We wish to identify which of 10 crystals of space group P4mm that contain carbon comes within 10 cm⁻¹ of a maximum zone-centre phonon frequency without LO shift of 360 cm⁻¹. Each candidate is calculated separately in UPET 0.3.1 with PET-MAD-S 1.6. The following table gives the bulk modulus for every candidate. These values were obtained in earlier calculations.

| candidate | bulk modulus (GPa) |
|---|---|
| Nb2W2CN | 266.2 |
| Na2Mg2CS | 44.5 |
| Zr2Nb2CN | 163.6 |
| RbTi2PC | 48.3 |
| Nb2Si2CN | 222.7 |
| LaB5C | 173.0 |
| Zr3Nb3C2N4 | 213.8 |
| CsTi2PC | 45.0 |
| CsY2AsC | 27.4 |
| NaSr2CBr | 20.6 |

Earlier results for crystals of space group P4mm that contain carbon show that those with a higher bulk modulus mostly have a higher maximum zone-centre phonon frequency without LO shift. We use this trend to guide our choice.

A first calculation is made for Zr3Nb3C2N4. The result is 607 cm⁻¹.

This is too high, so we next choose a crystal with a lower bulk modulus: Zr2Nb2CN, whose bulk modulus is 163.6 GPa. It gives 538 cm⁻¹.

The last two results define a straight line, which reaches the target at a bulk modulus of approximately 34.1 GPa. The remaining candidate nearest to this is CsY2AsC, with 27.4 GPa, and it gives 357 cm⁻¹.

This crystal meets the target within the tolerance, which concludes the search.